Search among 14 crystals that contain nickel for a density of 6.42 g/cm³, within 0.40 g/cm³. Each candidate is calculated separately with LDA, using VASP. The candidates, with their known mean atomic mass:

| candidate | mean atomic mass (u) |
|---|---|
| Ni2Pt3Ru5 (P2/m) | 121 |
| MnFeNi4Pt2 (Pmmm) | 92 |
| Fe3NiAu4 (P2/m) | 127 |
| NiPd2Si6 (Immm) | 49 |
| In3Ni2Pd (Cmmm) | 95 |
| NiCuRu (Imm2) | 74 |
| Ni4SiGe3 (P2_1/m) | 60 |
| MgNi3C (Pm-3m) | 42 |
| MnNiP (Pnma) | 48 |
| FeNiB2 (Pmn2_1) | 34 |
| NbAl5Ni4 (P4/mmm) | 46 |
| Ni3PtSi3Ge (Pm) | 66 |
| Mg4CdNiO6 (P2/m) | 30 |
| Al8Ni6CuPt (Pmmm) | 52 |

Earlier results for crystals that contain nickel show that those with a higher mean atomic mass mostly have a higher density. This guides the choice of the next candidate.

First candidate: MnFeNi4Pt2, with 13.06 g/cm³. Too high, so a lower mean atomic mass is chosen: Mg4CdNiO6, at 30 u. Result: 5.26 g/cm³. Fitting a straight line to the last two results gives a mean atomic mass of roughly 39 u. Of those left, MgNi3C (42 u) is nearest, and its value is 6.75 g/cm³. This is the crystal that was looked for. The search took three runs.